This page records a search for the pressure that brings the mean nearest-neighbour distance of Si5Ge3Sn4 (Cm) to 2.4726 Å (tolerance 0.0040 Å), using PBEsol in VASP 6.6.1. I have 0, 2, 4, 6 and 8 GPa to choose from when setting up runs, and nothing in between.

First run: 2 GPa, result 2.4454 Å.

The result so far is too low. Since pressure usually brings the atoms closer together, I moved to 0 GPa, which gives 2.4701 Å.

This lies within the tolerance, which ends the search after two runs.